Goal: among 12 iodine-doped crystals, find one whose maximum gap near the Fermi level is 3.931 eV, allowing 0.080 eV either way. We run r2SCAN+rVV10 in the unnamed plane-wave code for one candidate at a time. The table below lists the distance to the site's neighbours for each candidate, as found in earlier calculations.

```
candidate  crystal structure                                                               defect  mean distance to neighbours (Å)
Hf2PtS6                P-3m1                                            I-doped, cell of 36 atoms                            2.927
HfCu2Se3                C2/m                                            I-doped, cell of 24 atoms                            2.937
GeSb2Te4                 R3m                                            I-doped, cell of 28 atoms                            3.194
SnS2               CdI2 type  I-doped, +1.6% biaxial strain in the (0001) plane, cell of 27 atoms                            3.009
In2S3                   R-3c                                            I-doped, cell of 30 atoms                            3.105
GeS2                P4_2/nmc                                            I-doped, cell of 24 atoms                            2.709
K2BrClO6                 R3m                                            I-doped, cell of 40 atoms                            1.814
W2TeSe3                 P3m1                                            I-doped, cell of 24 atoms                            2.770
Ga2TeS2               I4_1md                                            I-doped, cell of 30 atoms                            2.665
Zn3Al2Se6                 R3                                            I-doped, cell of 44 atoms                            2.914
GeS                     Pnma                                            I-doped, cell of 32 atoms                            2.949
Ge4TeSeS2                 Pm                                            I-doped, cell of 32 atoms                            2.996
```

To choose among the candidates, we lean on earlier results for iodine-doped crystals. In those, a larger distance to the site's neighbours mostly came with a smaller maximum gap near the Fermi level. We start with I-doped HfCu2Se3, which gives 0.810 eV. Since that falls short, we go for a smaller distance to the site's neighbours. I-doped K2BrClO6, with a distance to the site's neighbours of 1.814 Å, gives 3.923 eV. This is close enough to the target of 3.931 eV, so the search ends with this crystal after two runs.